### Search among crystals of space group P-3m1 for a crystal with a specified elastic constant C33

We searched 16 crystals of space group P-3m1 for a crystal whose elastic constant C33 equals 263.54 GPa to within 20.00 GPa, calculating one candidate at a time with PBE in the unnamed code. Previously calculated values of the volume per atom for the candidates are summarised below.

```
candidate     volume per atom (Å³)
CsScMo2O8                     21.0
Cs4PtRuF12                    20.3
Ge3TeS2                       22.3
NiPtSn2                       19.2
Fe2Ni9Pt                      11.5
GaIn2SbAs2                    24.0
Cs2RbGe3I9                    42.9
Ba3ZrRu2O9                    13.7
SnPb2Te2Se                    32.7
ScGaCu2O4                     12.2
BaSr2MgGe2O8                  14.4
Cs4PtRhF12                    20.3
Ti3Al2W3C4                    12.4
HfMoCN                        11.5
Zn2PbSe2S                     21.5
NbMoN2                        10.5
```

Among crystals of space group P-3m1, earlier results showed that the elastic constant C33 was mostly lower where the volume per atom was larger, and candidates were chosen accordingly. A first calculation for Cs4PtRuF12 yielded an elastic constant C33 of 18.66 GPa. The next candidate, NbMoN2, was chosen for its smaller volume per atom of 10.5 Å³, because the previous value was too low. It gave 758.51 GPa. According to a linear estimate, the target corresponded to a volume per atom of about 17.1 Å³. The next candidate was NiPtSn2 (19.2 Å³), which gave 220.85 GPa. The value was below the target. A crystal with a smaller volume per atom, BaSr2MgGe2O8 at 14.4 Å³, was calculated next and yielded 233.70 GPa. Since the value fell short of the target, the next candidate had a smaller volume per atom. This was Ba3ZrRu2O9 (13.7 Å³), which gave 268.88 GPa. This crystal met the requirement, and the search ended after five runs.